This page tracks a search: what biaxial strain in the (001) plane brings the maximum atomic spin moment of Fe4Ni3 (Immm) to 2.41 μB, to within 0.01 μB? The calculations use PBEsol in VASP 6.6.1. We can run the calculations only at -3.6, -2.4, -1.2 and 0 %.

We begin with 0 %, which gives 2.55 μB. Our first run sits at an extreme setting, and its value comes out too high. Only settings on one side remain, so we try -2.4 % next, which gives 2.46 μB. From the last two runs, a linear estimate gives about -3.7 %. The nearest setting we can use is -3.6 %, and it gives 2.41 μB. With this result inside the tolerance, the search is complete.